**Selection from crystals of space group Cc for a given mean nearest-neighbour distance**

10 crystals of space group Cc are candidates. Target mean nearest-neighbour distance: 1.980 Å, within 0.020 Å. Each is calculated in turn with MACE-MPA-0 in MACE 0.3.16. Known mean atomic mass of the candidates:

```json
[
  {"candidate": "Si3Ge3N8", "mean atomic mass (u)": 29.6},
  {"candidate": "SiO2", "mean atomic mass (u)": 20.0},
  {"candidate": "ZrSiN2O", "mean atomic mass (u)": 32.7},
  {"candidate": "TiSiN2O", "mean atomic mass (u)": 24.0},
  {"candidate": "TiMoN2", "mean atomic mass (u)": 43.0},
  {"candidate": "ScInO3", "mean atomic mass (u)": 41.6},
  {"candidate": "HfSiN2O", "mean atomic mass (u)": 50.1},
  {"candidate": "GeTe4C", "mean atomic mass (u)": 99.2},
  {"candidate": "Ti2N2O", "mean atomic mass (u)": 27.9},
  {"candidate": "Hf2N2O", "mean atomic mass (u)": 80.2}
]
```

In earlier results for crystals of space group Cc, the mean nearest-neighbour distance is mostly larger when the mean atomic mass is higher. This is used to pick candidates. Run 1 is GeTe4C, with mean nearest-neighbour distance at 2.377 Å. To bring the result down, HfSiN2O was tried, having a lower mean atomic mass of 50.1 u. It gives 1.732 Å. The value lies below the target, and a candidate with a higher mean atomic mass is taken: Hf2N2O (80.2 u), which gives 2.057 Å. The search ended without a match after three runs. From the results so far and the search rule, the wanted crystal should have a mean atomic mass between 50.1 u and 80.2 u, but no untried candidate falls in that range. The closest result was that of Hf2N2O, at 2.057 Å.